# Screening crystals that contain selenium for a given maximum zone-centre phonon frequency without LO shift

The question is which of 8 crystals that contain selenium has a maximum zone-centre phonon frequency without LO shift within 7.00 cm⁻¹ of 211.31 cm⁻¹. rev-vdW-DF2 calculations in VASP are done for one candidate at a time. The following table gives the volume per atom of every candidate. These values come from earlier calculations.

| candidate | volume per atom (Å³) |
|---|---|
| TaSe2 (CdI2 type) | 21.8 |
| Ge3SnTe2Se2 (Pm) | 26.8 |
| Pb2Bi2Se5 (P-3m1) | 29.1 |
| PdPtSe2S2 (Pc) | 21.1 |
| SeSI4 (Cmmm) | 38.8 |
| ZrSeS (P3m1) | 23.8 |
| PdPtSe2S2 (P2_1) | 21.0 |
| WTeSe (P-6m2) | 22.9 |

For crystals that contain selenium, earlier results indicate that the maximum zone-centre phonon frequency without LO shift is mostly lower when the volume per atom is larger. This rule guided the next choice. The first candidate is ZrSeS, with a maximum zone-centre phonon frequency without LO shift of 304.60 cm⁻¹. The value exceeds the target. Next is Pb2Bi2Se5, whose volume per atom is larger, at 29.1 Å³. The result is 165.46 cm⁻¹. A straight line through the last two results puts the target at a volume per atom of about 27.4 Å³. Of the candidates left, Ge3SnTe2Se2 comes nearest, with 26.8 Å³, and it gives 186.51 cm⁻¹. Based on the results and the rule used to guide the search, the crystal sought should have a volume per atom between 23.8 Å³ and 26.8 Å³. None of the remaining candidates falls within these limits, so the search was stopped. The nearest value came from Ge3SnTe2Se2 (186.51 cm⁻¹).